We seek, among 12 crystals of three elements, a crystal with a band gap of 2.385 eV to within 0.200 eV. Each candidate is calculated in turn with PW91, using ABINIT 10.8.3. All structures had first been relaxed with PBEsol, and the present calculations were carried out on these relaxed structures.

The candidates are listed below together with their mean atomic mass, which is known already.

```
candidate         structure  mean atomic mass (u)
Cd2PbTe3               Imm2                   136
Hg2SeS                 P3m1                   128
Al3GaO6                  R3                    25
K5CuSe3               P-62m                    55
Si3Ge3N8                 R3                    30
Y3AlO6                   R3                    39
AlInP2                  R3m                    51
Al3GaSb4               P3m1                    80
AlInO3                  R3c                    38
HfSnO4                 Cmmm                    60
CsPbF3     cubic perovskite                    79
ZnSnO3                  R3c                    46
```

Earlier results for crystals of three elements show that those with a higher mean atomic mass mostly have a smaller band gap. This guides the choice among the candidates.

A first calculation, for Al3GaSb4, gives 0.450 eV. As the last result is too low, we move to AlInO3, whose mean atomic mass is lower at 38 u, and obtain 2.467 eV. That agrees with 2.385 eV within the tolerance, so this crystal is the one we were looking for.